# Crystals that contain cobalt: search for a set maximum zone-centre phonon frequency without LO shift

Among 9 crystals that contain cobalt, a crystal with a maximum zone-centre phonon frequency without LO shift of 550.3 cm⁻¹, within 20.0 cm⁻¹, was sought. Candidates were calculated one after another with vdW-DF-cx in SIESTA.

Before the search, the volume per atom of each candidate was known from earlier calculations. The values were these.

```json
[
  {"candidate": "CoCl2 (CdI2 type)", "volume per atom (Å³)": 18.826},
  {"candidate": "CoNiSn8 (C222)", "volume per atom (Å³)": 22.637},
  {"candidate": "CoAuSn8 (C222)", "volume per atom (Å³)": 24.077},
  {"candidate": "CaCoO2 (P4/mmm)", "volume per atom (Å³)": 11.243},
  {"candidate": "LiCoO2 (R-3m)", "volume per atom (Å³)": 8.058},
  {"candidate": "CoN2 (CdI2 type)", "volume per atom (Å³)": 8.307},
  {"candidate": "MgCoO2 (P3m1)", "volume per atom (Å³)": 11.802},
  {"candidate": "CoSi2 (fluorite)", "volume per atom (Å³)": 12.807},
  {"candidate": "CoRu (CsCl type)", "volume per atom (Å³)": 12.139}
]
```

Among crystals that contain cobalt, a larger volume per atom had mostly gone with a lower maximum zone-centre phonon frequency without LO shift in earlier results, and the candidates were chosen accordingly. The search started with CaCoO2, for which the result was 622.1 cm⁻¹. This was too high, so a crystal with a larger volume per atom came next: CoSi2, with 12.807 Å³. It gave 352.1 cm⁻¹. Following a straight line through the two latest results, the target lay at a volume per atom of about 11.659 Å³. MgCoO2, at 11.802 Å³, was the nearest of those left and gave 563.1 cm⁻¹. This crystal met the tolerance, and the search stopped after three runs.